The task is to find which of 11 crystals of space group P-3m1 that contain tellurium has a maximum atomic spin moment of 3.9 μB, within 0.1 μB. For this, the maximum atomic spin moment of one candidate after another is calculated with PBE, using GPAW 26.7.0.

From earlier calculations, the mean nearest-neighbour distance is already available for every candidate. These values are shown below.

| candidate | mean nearest-neighbour distance (Å) |
|---|---|
| Mn3ZnTe4 | 2.841 |
| Fe5CoTe6 | 2.603 |
| VAuTe2 | 2.853 |
| FeAuTe2 | 2.707 |
| Mn3CoTe4 | 2.749 |
| MnFeTe2 | 2.666 |
| CaMn3Te4 | 2.907 |
| Fe2TeSe | 2.556 |
| Cr2TeSe | 2.754 |
| MnCdTe2 | 2.948 |
| Mn3HgTe4 | 2.871 |

Among crystals of space group P-3m1 that contain tellurium, a larger mean nearest-neighbour distance has mostly been found together with a larger maximum atomic spin moment in earlier results. The search is guided by this rule.

First, MnFeTe2 is calculated, and a value of 3.5 μB is found.

The result lies below the target. For this reason FeAuTe2 is taken next, as its mean nearest-neighbour distance is larger (2.707 Å). A value of 1.2 μB is obtained.

For FeAuTe2, the result moved away from the target rather than towards it. It can be seen that mean nearest-neighbour distance is not the only thing that matters. The search is therefore carried on. A larger mean nearest-neighbour distance should bring the value up, so MnCdTe2 is chosen, with 2.948 Å. Its result is 4.2 μB.

A straight line through the last two results puts the target at a mean nearest-neighbour distance of about 2.924 Å. Of the remaining candidates, CaMn3Te4 comes nearest, with 2.907 Å, and gives 3.9 μB.

This crystal is therefore the one that was looked for, and the search is complete.